At which pressure does the band gap of CdHgPBr (Pmm2) come to 1.003 eV, within 0.020 eV? The following runs with PBEsol in VASP 6.6.1 settle this. Calculations are available only at the following settings: 0, 2, 4, 6 and 8 GPa.

A first run at 0 GPa yields 0.905 eV.

With the first result too low and the first setting already at the edge of the range, there is only one direction left to search. Running 2 GPa next gives 1.013 eV.

That is close enough to 1.003 eV to fall within the tolerance, and the search stops after two runs.

If one interpolates between the runs, 1.003 eV itself falls at about 1.81 GPa.